### Picking a crystal from crystals that contain sulfur by its band gap

In this example we had 16 crystals that contain sulfur and wanted to find one with a band gap of 2.458 eV, within 0.080 eV. We calculated the band gap with B3LYP in PySCF 2.15.1, one candidate at a time. We did not relax the structures in this step. They had already been relaxed with PBE+D3(BJ). For every candidate, the mean atomic mass was known in advance. It is given in the table below.

| candidate | structure | mean atomic mass (u) |
|---|---|---|
| PbS2 | P4_2/nmc | 90.4 |
| Zr2Se3S | P3m1 | 75.2 |
| HfS2 | CdI2 type | 80.9 |
| InS | P6_3/mmc | 73.4 |
| WSeS | P-3m1 | 98.3 |
| Mo2TeS3 | P3m1 | 69.3 |
| SiS2 | P4_2/nmc | 30.7 |
| WMoSe3S | P3m1 | 91.5 |
| GeS2 | P4_2/nmc | 45.6 |
| GeS2 | I-42d | 45.6 |
| SnS2 | CdI2 type | 60.9 |
| SnSeS | P2/m | 76.6 |
| WMoSe2S2 | P3m1 | 83.6 |
| WMoSe2S2 | P-6m2 | 83.6 |
| AlInS3 | Cm | 47.6 |
| HfSeS | P2/m | 96.5 |

We used a trend seen in earlier results for crystals that contain sulfur: those with a higher mean atomic mass mostly had a smaller band gap. This guided which candidate we picked.

We began with WMoSe2S2 (P3m1) and obtained a band gap of 1.611 eV.

This was too low, so next we chose a crystal with a lower mean atomic mass: SnS2, whose mean atomic mass is 60.9 u. It gave 2.432 eV.

That was close enough: SnS2 gave 2.432 eV. We needed two runs to find it.